In this part we want to find the biaxial strain in the (0001) plane at which the density of CuPt (R-3m) reaches 15.34 g/cm³, within 0.01 g/cm³. To answer this we ran calculations with MEAM in LAMMPS 22 Jul 2025. The calculations could be done at 0, +1, +2 and +3 % only.

The run at 0 % comes out at 15.54 g/cm³. Since stretching a crystal usually lowers its density and our value was too high, it made sense to try +2 % next. That run gave 15.34 g/cm³. We stopped here, since this result is within the tolerance. In total the search took two runs.